**Finding the share of Se replaced by Te that gives ZnBe3Se3S (R3m) a chosen lattice parameter a**

Using MACE-MPA-0+D3(BJ) in MACE 0.3.16, we look for the share of Se replaced by Te that brings the lattice parameter a of ZnBe3Se3S (R3m) to 7.5160 Å, with a tolerance of 0.0200 Å. The available settings are limited to 0, 33.3, 66.7 and 100 %.

At 0 %, the first calculation yields 7.3575 Å. The first run already used a setting at one end of the range, and its result came out too low. That leaves only the settings on one side, so the next run uses 33.3 %, which gives 7.5131 Å. This is close enough to the target, and no further runs are needed.